A crystal with a wanted Debye temperature among crystals of space group F-43m

The task is to find, among 10 crystals of space group F-43m, a crystal whose Debye temperature is 305 K within 7 K. Each candidate is computed in turn with r2SCAN in the unnamed code. Here are the candidates together with their volume per atom, taken from earlier calculations.

```json
[
  {"candidate": "LiLuRhSb", "volume per atom (Å³)": 17.412},
  {"candidate": "CsLiMoO4", "volume per atom (Å³)": 21.279},
  {"candidate": "TiAlCuW", "volume per atom (Å³)": 14.644},
  {"candidate": "ZrMnIrGe", "volume per atom (Å³)": 14.853},
  {"candidate": "AlAgPtRu", "volume per atom (Å³)": 14.816},
  {"candidate": "LiCoIrSi", "volume per atom (Å³)": 11.049},
  {"candidate": "CsLiWO4", "volume per atom (Å³)": 21.479},
  {"candidate": "TiNiWMo", "volume per atom (Å³)": 14.504},
  {"candidate": "FeCoRuGe", "volume per atom (Å³)": 12.521},
  {"candidate": "CsLiCrO4", "volume per atom (Å³)": 19.087}
]
```

Since earlier results for crystals of space group F-43m show that a larger volume per atom mostly comes with a lower Debye temperature, the volume per atom serves as a guide.

1. For CsLiMoO4, the first candidate, the result is 244 K.
2. Too low, then. Next is CsLiCrO4, whose volume per atom of 19.087 Å³ is smaller, and it yields 268 K.
3. The last two results, joined by a straight line, point to a volume per atom of about 15.708 Å³. Nearest among those left is ZrMnIrGe (14.853 Å³), which yields 372 K.
4. Drawing a straight line through the last two points suggests a volume per atom of roughly 17.581 Å³. We take LiLuRhSb, with 17.412 Å³, and obtain 310 K.

The search ends with LiLuRhSb at 310 K, after four runs.